### Strain along [100] under uniaxial stress required for a target transverse strain in Ba3SrSn4O12 (Pmm2)

Calculations with MACE-MPA-0 in MACE were used to find the strain along [100] under uniaxial stress at which the transverse strain of Ba3SrSn4O12 (Pmm2) came to 0.6 %, to within 0.1 %. Runs were available for -2.4, -1.2, +1.2 and +2.4 %, and only for these.

The run at +2.4 % came first and yielded -0.5 %. It is known that a crystal that is stretched in one direction usually shrinks across it. With the value too low, -1.2 % was chosen next and gave 0.3 %. From the last two runs, a linear estimate placed the target near -2.5 %. Since -2.4 % was the closest available setting, it was used, giving 0.6 %. With this the target of 0.6 % was met within the tolerance, and the search stopped.